We sought the shear strain between [100] and [010] at which the mean nearest-neighbour distance of Fe2NiPdB2 (Cm) reached 2.0984 Å to within 0.0020 Å, using PBEsol calculations in VASP 6.6.1. The search was limited to the settings for which runs were possible, namely 0, +2.25, +4.5 and +6.75 %.

The first run, at +2.25 %, gave 2.1020 Å. The value was above the target, and the direction was not yet known, so we tried +6.75 % next. This gave 2.0856 Å. The target lay between the results at +2.25 % and +6.75 %, so the next run was at +4.5 %, between them. It gave 2.0941 Å. No setting met the tolerance. The target of 2.0984 Å lay between the results for +2.25 % and +4.5 %, which are neighbouring settings, but neither was close enough. The closest was +2.25 %, at 2.1020 Å, and a straight line between the two results reached the target at about +3.3 %.